Question: which of 11 crystals of space group R-3m has a Young's modulus of 105 GPa, within 3 GPa? The Young's modulus is calculated with PET-OMat-S in UPET 0.3.1, one candidate at a time. Below is the mean nearest-neighbour distance for each candidate, taken from earlier calculations.

```
candidate   mean nearest-neighbour distance (Å)
Zn2Cr3AlS8                                2.370
Ac4CuHgGe2                                3.311
LuTaP2Cl2                                 2.587
MnFe4Ni2                                  2.424
Zr2FeAu3                                  2.772
MoSn3S8                                   2.519
Li3Fe3PtO8                                2.079
RbNbN2                                    2.345
ScAuO2                                    2.081
Ga4As3                                    2.645
Sc4C3                                     2.195
```

Among crystals of space group R-3m, earlier results link the two properties. When the mean nearest-neighbour distance is larger, the Young's modulus is mostly lower. The choice follows this.

1. Start with Ac4CuHgGe2. Result: 44 GPa.
2. The last result is too low. So a crystal with a smaller mean nearest-neighbour distance is next: Zr2FeAu3, with 2.772 Å. It gives 104 GPa.

This crystal matches the target 105 GPa. The search stops after two runs.